**Identifying, among crystals that contain mercury, a crystal with a given band gap**

To find which of 12 crystals that contain mercury reaches a band gap of 0.89 eV to within 0.07 eV, candidates were calculated in turn using HSE06 as implemented in the unnamed plane-wave code. Before the calculations, the structures were relaxed with PBEsol.

The table below gives the known mean atomic mass of every candidate.

| candidate | structure | mean atomic mass (u) |
|---|---|---|
| TlHgTe | Pnma | 178 |
| Hg2SnPbS4 | Cmmm | 107 |
| Mg2CdHg3O6 | R3 | 72 |
| Mg2CdHg3O6 | C2/m | 72 |
| Zn2CdHgS4 | P3m1 | 72 |
| ZnCd3HgS5 | Cm | 76 |
| Hg2TeSe | P3m1 | 152 |
| Cd3Hg3Te4Se2 | P3m1 | 134 |
| ZnCd3HgSe5 | Cm | 100 |
| HgCdTe2 | I-42d | 142 |
| Zn2CdHgTe2Se2 | Pc | 107 |
| Hg3SnS4 | Cmmm | 106 |

Among crystals that contain mercury, a higher mean atomic mass has in earlier results mostly gone with a smaller band gap, which served as a guide in choosing the next candidate. For ZnCd3HgSe5, the first crystal calculated, the band gap is 1.24 eV. The value being too high, the search turns to Hg2SnPbS4, which has a higher mean atomic mass (107 u). Its calculated value is 0.00 eV. The straight line connecting the two most recent results reaches the target at a mean atomic mass of about 102 u, so Hg3SnS4, with 106 u, is calculated next. It gives 0.00 eV. The search ended without a match. Taken together, the results and the rule that guided the search place the sought crystal at a mean atomic mass between 100 u and 106 u, yet none of the remaining candidates falls within that interval. The closest value obtained was that of ZnCd3HgSe5, at 1.24 eV.